Which strain along [001] under uniaxial stress gives HfO2 (P4_2/nmc) a minimum optical phonon frequency of 76.9 cm⁻¹? The tolerance is 2.0 cm⁻¹. Runs with PET-OMAD-S in UPET settle this. The permitted settings are -2, -1, 0, +1 and +2 %. Runs at other settings are not possible.

The search starts at 0 %. The value there is 87.4 cm⁻¹. The value is too high. One run gives no direction. The second run, at +2 %, yields 69.2 cm⁻¹. By a linear estimate, the target lies near +1.2 %. The next run uses +1 %, which is nearest. It gives 76.6 cm⁻¹. The result matches the target of 76.9 cm⁻¹ within the tolerance. The search stops after three runs.

The runs are summarized below. The rows follow the sequence of calculations.

```
strain (%)  min. optical phonon at Γ (cm⁻¹)
0                                      87.4
2                                      69.2
1                                      76.6
```